Calculations with PBE in GPAW 26.7.0 are used to find the thickness of a film with (001) faces at which the surface energy of TiNiSi (Pnma) equals 2.605 J/m² within 0.002 J/m². The available settings are 3.5, 7, 10.5 and 14.1 Å. No other setting can be run.

A first run at 7 Å yields 2.566 J/m². That lies below the target. To find the direction, a second run is made at 10.5 Å, and it gives 2.606 J/m². That result is within the tolerance, and the search stops after two runs.